At what strain along [1-100] under uniaxial stress does the volume per atom of Ge3N4 (P6_3/m) come to 12.415 Å³, within 0.006 Å³? Calculations with PET-OMat-S+D3(BJ) in UPET answer this. The available settings are limited to -2.25, -1.5, -0.75 and 0 %.

We start at 0 % and get 12.492 Å³. Our current value is too high, and stretching a crystal usually gives it more volume. The search therefore moves to −1.5 %, which gives 12.415 Å³. That is within the tolerance, so the search ends here.